The runs below search 9 films that contain scandium for one whose density of states near the Fermi level is 0.62 states/eV per atom, allowing 0.03 states/eV per atom either way. Each run covers one candidate and uses PBEsol in the unnamed plane-wave code.

Earlier calculations give the mean nearest-neighbour distance for every candidate, as shown in the following table.

| candidate | crystal structure | film | mean nearest-neighbour distance (Å) |
|---|---|---|---|
| Sc4GaPt3(11-20) | R-3m | 11.6 Å | 2.723 |
| ScWO4(010) | Cmmm | 10.4 Å | 1.962 |
| ScInCu(11-20) | P6_3/mmc | 4.5 Å | 2.718 |
| ScP(11-20) | P6_3/mmc | 7.4 Å | 2.538 |
| Sc3Ga2In5N10(010) | – | 8 Å, Ga at the surface | 2.151 |
| La3Sc2InCu6(110) | – | 7 Å, Sc at the surface | 2.817 |
| LuScS2(001) | – | 11 Å, Sc at the surface | 2.574 |
| ScCuSi(10-10) | P-62m | 11.0 Å | 2.531 |
| Y2Sc4Pt9Si6(010) | – | 13 Å, Y at the surface | 2.524 |

The choice of candidates is guided by earlier results for films that contain scandium. In these, a larger mean nearest-neighbour distance has mostly come with a higher density of states near the Fermi level.

The search starts with Sc3Ga2In5N10(010), whose density of states near the Fermi level turns out to be 0.24 states/eV per atom. To bring the result up, the search picks a crystal with a larger mean nearest-neighbour distance: Y2Sc4Pt9Si6(010) (2.524 Å). It gives 0.41 states/eV per atom. Too low, so the next choice is ScInCu(11-20), whose mean nearest-neighbour distance is larger (2.718 Å). The result is 1.24 states/eV per atom. A linear estimate from the last two results places the target near a mean nearest-neighbour distance of 2.573 Å. The closest remaining candidate is LuScS2(001), at 2.574 Å. It gives 0.61 states/eV per atom. The search stops here, since this crystal is the one that was looked for.